**Finding the share of P replaced by Sb that gives InP (zinc blende) the volume per atom we want**

We run SIESTA with LDA on InP (zinc blende) and change the share of P replaced by Sb until the volume per atom lands on 27.1 Å³, within 0.4 Å³. We can only run calculations at 0, 25, 50, 75 and 100 %, so those are the settings we have to work with.

Our first try is at 50 %, and it comes out at 29.2 Å³. That is too high, and one run doesn't tell us which way to go, so we try 0 % next, which gives 25.0 Å³. A straight line through our last two results says about 25 %. We pick 25 %, the setting nearest to it, and get 27.1 Å³. That is within the tolerance, so we stop here after three runs.